A wanted minimum direct gap within a set of crystals of three elements

Which of these 11 crystals of three elements has a minimum direct gap of 5.96 eV, within 0.20 eV? We calculate the minimum direct gap with RPBE in the unnamed plane-wave code, one candidate at a time. Here are the candidates together with their known mean atomic mass.

```
candidate	structure	mean atomic mass (u)
CaSO4	F-43m	22.69
Li8Se3O	Pm-3m	25.70
Cd4SeS3	P3m1	78.10
GaAlP2	P3m1	39.66
SiGeO4	Cmmm	27.45
LiAlO2	R-3m	16.48
Li8S3O	Pm-3m	13.97
SnSiO4	Cmmm	35.13
BaTiO3	R3m	46.64
Zn4SeS3	P3m1	54.58
TaBC2	P6_3mc	53.95
```

For crystals of three elements, earlier results give a useful rule: the mean atomic mass and the minimum direct gap mostly move in opposite directions, so a higher mean atomic mass points to a smaller minimum direct gap. We let this guide the search. The first candidate is Li8Se3O, and its minimum direct gap comes out as 2.53 eV. That is too low, so we turn to a crystal with a lower mean atomic mass: LiAlO2, with 16.48 u. It gives 6.07 eV. This result agrees with 5.96 eV within the tolerance, and the search ends with this crystal after two runs.